Target: a band gap of 3.51 eV for Mg2TiGeO6 (R3), within 0.01 eV. Setting: biaxial strain in the (0001) plane. Method: PBE in SIESTA. Before these calculations, the crystal structures were relaxed with LDA. Runs can be done only at -3, -2, -1 and 0 %, and at no other settings.

First up is 0 %, giving 3.38 eV. Run one used an extreme setting, and its value was too low. That leaves settings on one side only, and -1 % comes next, giving 3.42 eV. The last two runs, joined by a straight line, suggest about -3.2 %. At -3 %, the nearest setting on offer, the result is 3.51 eV. That is within tolerance of the target, so the search stops here after three runs.